The task is to find the strain along [010] under uniaxial stress at which the uniaxial stress of AlCuAgPt (Pmmm) reaches 0.38 GPa, within 0.08 GPa. Each run is a MACE-MPA-0 calculation in MACE 0.3.16. Runs are available only at the following settings: -1, -0.5, +0.5 and +1 %.

The first run, at -0.5 %, gives -0.40 GPa.

The current value is too low. Since more stretching needs more tensile stress, the next run uses +0.5 %, which gives 0.41 GPa. With this result inside the tolerance, the workflow finishes after two runs.